**Locating a target bulk modulus among crystals of three elements**

Which of 12 crystals of three elements has a bulk modulus of 175.7 GPa, within 8.0 GPa, was determined by calculating the bulk modulus of the candidates one by one with r2SCAN+rVV10 in the unnamed code.

Earlier calculations provide the formation energy for every candidate. These values are given below.

| candidate | structure | formation energy (eV/atom) |
|---|---|---|
| SiPbS4 | P-4m2 | −0.346 |
| Al4As3P | Amm2 | −0.634 |
| Sc3InN4 | Pmmm | −1.677 |
| BaSnO2 | P4mm | −2.141 |
| Lu2Hf2O7 | Fd-3m | −3.824 |
| Ca4Bi2O | I4/mmm | −1.755 |
| Ti4CN3 | Pm-3m | −1.817 |
| Zr2SeS3 | P3m1 | −1.802 |
| YAlO3 | cubic perovskite | −3.601 |
| Be3CdO4 | I-42m | −2.355 |
| Ba3SrSi8 | R32 | −0.461 |
| InBO3 | R-3c | −2.339 |

Candidates were selected with the help of earlier results for crystals of three elements, which show that a higher formation energy mostly coincides with a lower bulk modulus. The calculation for Lu2Hf2O7, chosen as the first candidate, yielded 191.4 GPa. Since the value exceeded the target, YAlO3, with a higher formation energy of −3.601 eV/atom, was calculated next, yielding 225.8 GPa. The value for YAlO3 runs against the assumed trend and lies further from the target, which shows that more than the formation energy is involved. Further candidates were considered. As the value was too high, Be3CdO4 was taken next because of its higher formation energy of −2.355 eV/atom. A value of 185.1 GPa was obtained. A straight line through the last two results put the target at a formation energy of about −2.067 eV/atom. Of the candidates left, BaSnO2 came nearest, at −2.141 eV/atom, and gave 61.9 GPa. Fitting a straight line to the last two results pointed to a formation energy of about −2.339 eV/atom. Next was InBO3, with −2.339 eV/atom, the nearest available. Result: 179.4 GPa. This crystal is therefore the one that was sought, and the search was ended.